Here the search runs over 11 crystals of space group R-3m. The aim is a volume per atom of 33.55 Å³, within 0.60 Å³, and each candidate is calculated separately with PBE+D3(BJ) in VASP.

The following table lists the known mean atomic mass of every candidate.

```
candidate,mean atomic mass (u)
Ba2N,96.2
As3P,63.9
Zr4C3,57.3
Mo2PSe2,76.2
AgSbBr4,91.5
Ca3P2O8,23.9
Mo4S3,68.6
Mo2PS2,57.4
Nb2CS2,52.4
Mo2PTe2,95.6
Ca3As2O8,30.6
```

For crystals of space group R-3m, previous results indicate that the mean atomic mass and the volume per atom tend to rise together, those with a higher mean atomic mass mostly having a larger volume per atom. We use this to pick candidates.

The first candidate is Mo2PSe2, whose volume per atom comes out as 18.16 Å³.

Too low. Following the rule of thumb, we choose Ba2N, whose mean atomic mass of 96.2 u is higher, and find 33.63 Å³.

This crystal is therefore the one we were looking for.